**Selection by maximum atomic spin moment within a set of crystals that contain nickel**

We look for a crystal among 10 crystals that contain nickel whose maximum atomic spin moment is 0.49 μB, to within 0.10 μB. Each candidate is calculated in turn, using PBE in VASP 6.6.1.

Earlier calculations give the volume per atom for every candidate. The following table lists them.

```
candidate            volume per atom (Å³)
Mn2Fe2Ni3Pd (Pmmm)                  12.47
MnFeNi2PdPt3 (Amm2)                 13.84
CoNiPt (I4mm)                       12.66
Ni2CuTeO6 (R3)                      10.79
ScAlNi (Amm2)                       15.62
Ni4Ag3Sn11 (Amm2)                   20.69
LuNi2B (P6_222)                     12.99
NiPt2RuSi4 (Pm)                     14.22
Y2Ni3Si5 (Ibam)                     15.06
CaLiGa2Ni2 (Cmcm)                   16.29
```

Within crystals that contain nickel, the volumes per atom and maximum atomic spin moments from earlier results mostly move in opposite directions. A larger volume per atom thus points to a smaller maximum atomic spin moment. This guides which candidate is tried next.

1. The search begins with MnFeNi2PdPt3, which gives a maximum atomic spin moment of 3.70 μB.
2. Too high, so we move to a larger volume per atom. The candidate is Ni4Ag3Sn11, at 20.69 Å³. The calculation yields 0.00 μB.
3. Too low, so we move to a smaller volume per atom. The candidate is ScAlNi, at 15.62 Å³. The calculation yields 0.00 μB.
4. The target is higher than this result. A candidate with a smaller volume per atom is therefore chosen. Y2Ni3Si5, at 15.06 Å³, gives 0.00 μB.
5. This is too low. A crystal with a smaller volume per atom is next: NiPt2RuSi4, with 14.22 Å³. It gives 0.23 μB.

After five runs, the screening stops without a suitable crystal. The wanted volume per atom should lie between 13.84 Å³ and 14.22 Å³, given the results and the rule that guided the search. No candidate left to try falls inside this window. The nearest value came from NiPt2RuSi4, with 0.23 μB.